## Which of the crystals that contain scandium has the wanted Debye temperature

Aim: among 11 crystals that contain scandium, find one with a Debye temperature of 590 K, within 20 K. Candidates are calculated one by one with PBEsol in VASP 6.6.1.

The mean nearest-neighbour distance of every candidate is known from earlier calculations and listed below.

| candidate | structure | mean nearest-neighbour distance (Å) |
|---|---|---|
| Sc3AlO | Pm-3m | 2.351 |
| ScGaO3 | R3c | 1.960 |
| Sc3C2I | P-3m1 | 2.411 |
| Sc3AlPb | Pm-3m | 2.738 |
| YSc2N3 | P-3m1 | 2.287 |
| Sc3AlN4 | C2/m | 2.158 |
| Sc2AlN3 | I-4m2 | 2.012 |
| Sc4ZnCdO8 | F-43m | 2.077 |
| Sc2Ga2InN5 | C2/m | 2.158 |
| Y3ScNi4Bi4 | P-43m | 2.725 |
| ScCuSn | half-Heusler | 2.663 |

Among crystals that contain scandium, those whose mean nearest-neighbour distance is larger have mostly shown a lower Debye temperature in earlier results. The search uses this as a guide. Sc2Ga2InN5 comes first. Its Debye temperature is 633 K. This is too high. The next candidate should have a larger mean nearest-neighbour distance. YSc2N3, at 2.287 Å, gives 771 K. YSc2N3 breaks the rule of thumb and moves away from the target. Since mean nearest-neighbour distance is not all that counts, the search goes on. To come down, the next choice is Sc3C2I, whose mean nearest-neighbour distance of 2.411 Å is larger. It gives 496 K. A straight line through the last two results puts the target at a mean nearest-neighbour distance of about 2.369 Å. Of those left, Sc3AlO comes nearest (2.351 Å) and gives 577 K. This is the crystal that was wanted, and the search ends.